The target is a volume per atom of 22.131 Å³ for LiPb (CsCl type), with a tolerance of 0.010 Å³. The setting varied is the strain along [110] under uniaxial stress. Each run uses PET-MAD-S 1.6 in UPET. Only the settings -3.6, -2.4, -1.2 and 0 % were available for the runs.

A first calculation at -3.6 % returns 22.077 Å³. The result so far is too low. It is known that stretching a crystal usually gives it more volume. The next run therefore uses -2.4 %. It gives 22.136 Å³. This is close enough to the target value of 22.131 Å³. The search therefore ends. By interpolation, the setting for exactly 22.131 Å³ is about -2.50 %.